# Searching crystals of space group R-3m that contain tellurium for a given formation energy

We have 11 crystals of space group R-3m that contain tellurium, and we want the one whose formation energy comes to 0.1965 eV/atom, give or take 0.0400 eV/atom. Each candidate gets its own LDA calculation in VASP 6.6.1. Here is the mean nearest-neighbour distance for each candidate, known from earlier calculations:

```json
[
  {"candidate": "Mg5Te3Se2", "mean nearest-neighbour distance (Å)": 2.8152},
  {"candidate": "MnHgTeSe", "mean nearest-neighbour distance (Å)": 2.6804},
  {"candidate": "TaVTe2", "mean nearest-neighbour distance (Å)": 2.7393},
  {"candidate": "YTlTe2", "mean nearest-neighbour distance (Å)": 3.1125},
  {"candidate": "Cd5Te3Se2", "mean nearest-neighbour distance (Å)": 2.8706},
  {"candidate": "SnSb2Te4", "mean nearest-neighbour distance (Å)": 3.0406},
  {"candidate": "Cd4Te3Se", "mean nearest-neighbour distance (Å)": 2.9070},
  {"candidate": "SrCaTe2", "mean nearest-neighbour distance (Å)": 3.1628},
  {"candidate": "MnCdTeSe", "mean nearest-neighbour distance (Å)": 2.6543},
  {"candidate": "MnZnTeSe", "mean nearest-neighbour distance (Å)": 2.6004},
  {"candidate": "Hg5Te3Se2", "mean nearest-neighbour distance (Å)": 2.8897}
]
```

We can use a trend from earlier results: among crystals of space group R-3m that contain tellurium, when the mean nearest-neighbour distance goes up, the formation energy mostly goes down. So when the formation energy should be lower, we pick a candidate whose mean nearest-neighbour distance is larger.

Starting with Cd4Te3Se, the formation energy is -0.2894 eV/atom. With the value below the target, TaVTe2 is tried next for its smaller mean nearest-neighbour distance of 2.7393 Å. The result is 0.2150 eV/atom. This result is close enough to 0.1965 eV/atom, which makes it the crystal we were after.